The aim is to find the thickness of a film with (11-20) faces at which Li2Mg4CoAu (R-3m) has a mean nearest-neighbour distance of 2.614 Å, to within 0.003 Å. Calculations were performed with PET-MAD-S 1.6 using UPET 0.3.1. Calculations are available only at the following settings: 4.5, 6.8, 9 and 11.3 Å.

The first run, at 6.8 Å, gives 2.660 Å.

The result lies above the target. To establish the direction, a second calculation is performed at 11.3 Å, which yields 2.673 Å.

Moving in that direction led away from the target. The next calculation, at 4.5 Å, gives 2.615 Å.

The search therefore ends, having required three runs in total.

The table below summarises the runs described above, listed in the sequence in which they were made.

| thickness (Å) | mean nearest-neighbour distance (Å) |
|---|---|
| 6.8 | 2.660 |
| 11.3 | 2.673 |
| 4.5 | 2.615 |